**Adjusting pressure to reach a chosen effective electron mass in H4C8N (P-1)**

Aim: find the pressure at which the effective electron mass of H4C8N (P-1) reaches 1.60 mₑ, within 0.03 mₑ. Calculations with r2SCAN+D3(BJ) in the unnamed plane-wave code answer this. Runs are possible only at 0, 2, 3 and 4 GPa.

The first run, at 0 GPa, gives 2.13 mₑ. The first run used a setting at one end of the range. Its value was too high. Only settings on one side remain. The next run uses 2 GPa. It gives 1.67 mₑ. The direction was right. The next run is at 3 GPa, further along. Result: 1.52 mₑ. The target 1.60 mₑ falls between two neighbouring settings, 2 GPa and 3 GPa. Neither result is within the tolerance. The search stops here. The nearest result comes from 2 GPa and is 1.67 mₑ. Interpolating linearly, the target would be reached at about 2.5 GPa.

The table lists all runs in the order in which they were made.

```
pressure (GPa)  electron mass (mₑ)
0                             2.13
2                             1.67
3                             1.52
```